## Pressure as a handle on the entropy at 298 K of Na (bcc)

Using PBEsol in Quantum ESPRESSO, we vary the pressure for Na (bcc) until its entropy at 298 K comes to 41.74 J/(K·mol of atoms), within 0.30 J/(K·mol of atoms). We can run the calculations at 2, 4, 6 and 8 GPa, and at no other settings.

At 6 GPa, the first result is 39.71 J/(K·mol of atoms). Too low so far, and with one point the direction is unknown. The run at 8 GPa gives 38.31 J/(K·mol of atoms).

From the last two runs, a linear estimate places the target at about 3.1 GPa. At 4 GPa, the nearest available setting, we obtain 41.55 J/(K·mol of atoms). That is within the tolerance, which ends the search after three runs.